To identify a crystal with an ionisation energy of 8.40 eV (tolerance 0.07 eV) among 12 films that contain silicon, LDA calculations were run in GPAW for one candidate at a time. Structural relaxation had been carried out beforehand with r2SCAN, and those structures were used without change.

The table below gives the band gap for each candidate, as obtained in previous calculations.

| candidate | crystal structure | film | band gap (eV) |
|---|---|---|---|
| Si3N4(0001) | P6_3/m | 4.4 Å | 1.3 |
| SiGe(110) | zinc blende | 21.8 Å, H-capped | 0.8 |
| Si3Ge(010) | Pmc2_1 | 20.1 Å, H-capped | 0.5 |
| Si3Sn(11-20) | P3m1 | 10.0 Å, H-capped | 1.0 |
| Si3Ge4C(11-20) | P3m1 | 3.7 Å | 0.7 |
| Si5Sn(010) | Imm2 | 17.8 Å, H-capped | 0.4 |
| SiGe5(010) | Imm2 | 18.2 Å, H-capped | 0.5 |
| SiC(10-10) | wurtzite | 13.3 Å, H-capped | 2.5 |
| CdSiTeC(11-20) | R3m | 3.9 Å | 1.4 |
| SiO2(110) | I-42d | 10.6 Å | 3.7 |
| ZrSiC2(11-20) | R3m | 9.9 Å | 0.7 |
| TiSi3C4(11-20) | P3m1 | 6.3 Å | 1.1 |

Candidates were selected using the trend found earlier for films that contain silicon: a larger band gap mostly came with a higher ionisation energy.

1. The search began with Si3Sn(11-20), which gave 4.68 eV.
2. The next candidate, SiC(10-10), was chosen for its larger band gap of 2.5 eV, because the previous value was too low. It gave 5.06 eV.
3. Since the value fell short of the target, the next candidate had a larger band gap. This was SiO2(110) (3.7 eV), which gave 8.37 eV.

This matched the target of 8.40 eV within the tolerance, so this crystal was the one being looked for.